Find, with r2SCAN in the unnamed code, the biaxial strain in the plane normal to [001] that gives Zr (hcp) a volume per atom of 22.96 Å³ within 0.04 Å³. The calculations can be run at -3, -2.5, -2, -1.5, -1, -0.5 and 0 % and at no other setting.

The run at -3 % comes out at 22.68 Å³. The value is too low. Since stretching a crystal usually gives it more volume, the next setting is -2.5 %, which gives 22.81 Å³. A linear estimate puts the target at about -1.92 %, so -2 % is next and gives 22.94 Å³. -2 % meets the target with 22.94 Å³. Total: three runs.